Which of 14 crystals of space group Cm that contain arsenic has a formation energy of −0.18 eV/atom, within 0.01 eV/atom? To find out, the formation energy is calculated with PBE+D3 in CP2K, one candidate at a time.

What is known in advance is the mean atomic mass of each candidate, given in the following table.

```
candidate,mean atomic mass (u)
Al6Sb5As,70
Al2InAsP2,51
In6Sb5As,114
Al2GaAs2P,51
Al2GaInSb2AsP,73
Al7InSb4As2P2,63
Ga4In2AsN5,54
GaIn5Sb5As,111
Al5InAs2P4,44
Al4In8SbAsP10,64
GaIn4Sb3As2,104
Ga2BSbAs2,70
Al4SbAs2P,51
Ga2InSbAs2,88
```

Within crystals of space group Cm that contain arsenic, earlier results link a higher mean atomic mass to a higher formation energy in most cases. That link steers the choice.

First up is Al4In8SbAsP10, which gives −0.34 eV/atom.

That is too low, so the next candidate should have a higher mean atomic mass: Ga2InSbAs2, at 88 u. It gives −0.26 eV/atom.

A linear estimate from the last two results points to a mean atomic mass near 112 u. The closest remaining candidate is GaIn5Sb5As, with 111 u, and its result is −0.13 eV/atom.

A straight line through the last two results puts the target at a mean atomic mass of about 102 u. Of the crystals left, GaIn4Sb3As2 comes nearest, at 104 u, and gives −0.18 eV/atom.

This is the crystal the search was looking for, found after four runs.